MgZnCdO3 (P3m1) and thickness of a film with (11-20) faces: a step-by-step search for a wanted electron affinity

Here we search for the thickness of a film with (11-20) faces that brings the electron affinity of MgZnCdO3 (P3m1) to 4.455 eV, to within 0.020 eV. Each trial is a calculation with PBE in VASP. Only 5, 6.7, 8.4 and 10.1 Å are available as settings for the runs, and any answer must be chosen from among them.

We begin with a first run at 8.4 Å, which gives 4.378 eV.

The value falls short of the target, but we need a second point to see the trend. At 6.7 Å we obtain 4.313 eV.

That change moved the value away from the target. We therefore turn around and try 10.1 Å, which gives 4.468 eV.

That result is close enough to the target, 4.455 eV, and the search ends after three runs.